The question is at which biaxial strain in the (100) plane the in-plane stress of TiSiO4 (P2) comes to −2.032 GPa, within 0.200 GPa. It is settled by rigid-ion Morse calculations run in LAMMPS. We can run at -3, -1.5, +1.5 and +3 %, nothing in between.

Starting at +3 %: 1.710 GPa. More stretching needs more tensile stress. With the current value too high, that points to −1.5 %, which gives −0.913 GPa.

Following a straight line through the last two runs, about −3.4 % should hit the target. At −3 %, the nearest setting available, the result is −1.915 GPa. This is within the tolerance, so the search ends.